At which strain along [010] under uniaxial stress does the transverse strain of Ti2Ta3C5 (C2/m) reach 0.25 %, within 0.02 %? We answer this with r2SCAN calculations in VASP 6.6.1. Only -1.5, -0.75, +0.75 and +1.5 % are available as settings for the runs.

At +0.75 %, the first calculation yields −0.11 %. So far the result is too low. We know that a crystal that is stretched in one direction usually shrinks across it, so the next run uses −0.75 % and gives 0.12 %.

From the last two runs, a linear estimate gives about −1.60 %. The nearest setting we can use is −1.5 %, and it gives 0.24 %. That is close enough to the target of 0.25 %, and the search ends.

The following table collects the runs described above in the order in which they were carried out.

| strain (%) | transverse strain (%) |
|---|---|
| 0.75 | −0.11 |
| −0.75 | 0.12 |
| −1.5 | 0.24 |